We look for a band gap of 2.8 eV, within 0.1 eV, among 13 crystals that contain silver. One crystal is calculated at a time. The method is LDA, and the program is GPAW 26.7.0. Before these calculations, all structures had been relaxed with HSE06.

The mean atomic mass is already known for each candidate. It is listed below.

```
candidate,structure,mean atomic mass (u)
Ag2MoO4,spinel,53.67
AlGaAg2S4,I-4,55.09
ZnCuAgSnSe4,P1,83.92
AgBF4,Cmcm,32.45
Y2CuAgO4,P-6m2,51.65
YAgO2,P6_3/mmc,57.19
Zn2AlAgSe4,I-42m,72.69
AgCSN,R3m,41.49
VAg3Te4,P-43m,110.62
GaAgO2,P6_3/mmc,52.40
MgInAgSe3,Cm,80.65
CdAg2SnTe3S,Cm,107.71
Zn4AlGaAg2Se8,Amm2,75.36
```

For crystals that contain silver, earlier data link mean atomic mass and band gap in opposite directions. A higher mean atomic mass mostly comes with a smaller band gap. The search follows this link.

The first candidate is CdAg2SnTe3S. Its band gap comes out as 0.0 eV.

The value is too low. The next crystal, AgBF4, has a lower mean atomic mass of 32.45 u. The result is 2.8 eV.

This matches the target of 2.8 eV within the tolerance. The search ends with this crystal.